**Picking one of the crystals of space group I4mm that contain copper by its bulk modulus**

To find which of 12 crystals of space group I4mm that contain copper had a bulk modulus of 135 GPa (tolerance 3 GPa), I calculated the bulk modulus candidate by candidate using the unnamed plane-wave code with PBEsol.

The table below lists the formation energy of each candidate, taken from earlier calculations.

| candidate | formation energy (eV/atom) |
|---|---|
| Y4Cu4SeS3O4 | -2.08 |
| Sc2Hf2CuAg3 | -0.11 |
| ZrTaCu | 0.03 |
| AlCuRu | -0.16 |
| Sc2Hf2Cu3Ag | -0.15 |
| Zr4Ti4CuAg3 | -0.07 |
| ZrHfCu | -0.15 |
| BaGa3Cu | -0.38 |
| NiCuSn | -0.05 |
| BaCuGe3 | -0.42 |
| TiAlCu | -0.30 |
| Zr4Ti4Cu3Ag | -0.06 |

I relied on a trend seen in earlier results for crystals of space group I4mm that contain copper: a higher formation energy mostly came with a higher bulk modulus.

1. The first candidate was Y4Cu4SeS3O4, and its bulk modulus came out as 99 GPa.
2. That was too low, so I took a crystal with a higher formation energy next: BaCuGe3, with a formation energy of -0.42 eV/atom. It gave 70 GPa.
3. The step to BaCuGe3 led away from the target, against expectation, so the formation energy did not tell the whole story. The search continued. Since the value was too low, I went for NiCuSn, with a higher formation energy of -0.05 eV/atom. It came out at 138 GPa.

With this crystal inside the tolerance, the search was complete after three runs.